Finding the pressure that gives SiGe15 (Pm) the wanted volume per atom

At which pressure does the volume per atom of SiGe15 (Pm) reach 22.575 Å³, within 0.060 Å³? We answer this with PBEsol calculations in GPAW. We can run the calculations only at 0, 1, 2 and 3 GPa.

We start at 0 GPa and get 22.739 Å³. With the value too high, we turn to 2 GPa, because pressure lowers the volume per atom. This run gives 22.135 Å³. The linear estimate from the last two runs points to about 0.5 GPa, so we run the nearest setting, 1 GPa, and get 22.427 Å³. We find no setting that hits 22.575 Å³. The results for 0 GPa and 1 GPa sit on either side of it, both outside the tolerance. Of the two, 1 GPa is closer, with 22.427 Å³. A straight line through both results crosses 22.575 Å³ near 0.5 GPa.